At which biaxial strain in the (0001) plane would the static permittivity of BaO (NiAs type) come to 22.73, within 0.10? We answered this with r2SCAN runs in the unnamed code. The available runs covered -1, -0.5, 0, +0.5 and +1 % and no other settings.

The search began at 0 %, with a result of 23.40.

The result exceeded the target. To find the direction, a second run followed at +1 %, which gave 24.99.

From a straight line through the last two points, the target lay at about -0.42 %. The run at -0.5 %, the nearest setting, gave 22.73.

This was within the tolerance, and the search ended after three runs.